Using r2SCAN+rVV10 in the unnamed code, we look for the pressure at which AlS (P6_3/mmc) reaches a density of 2.283 g/cm³, allowing a deviation of 0.020 g/cm³. We cannot choose the setting freely, because runs are possible only at 0, 1.5, 3 and 6 GPa.

We start at 1.5 GPa and obtain 2.344 g/cm³. As pressure raises the density, and the present value is too high, the search moves towards 0 GPa. With this setting we obtain 2.245 g/cm³. The search therefore ends without a setting that reaches the target within the tolerance. The results for 0 GPa and 1.5 GPa, which sit next to each other in the range, bracket the target of 2.283 g/cm³, but both lie outside the tolerance. The best we can report is 0 GPa, with 2.245 g/cm³, and a linear interpolation places the target at roughly 0.6 GPa.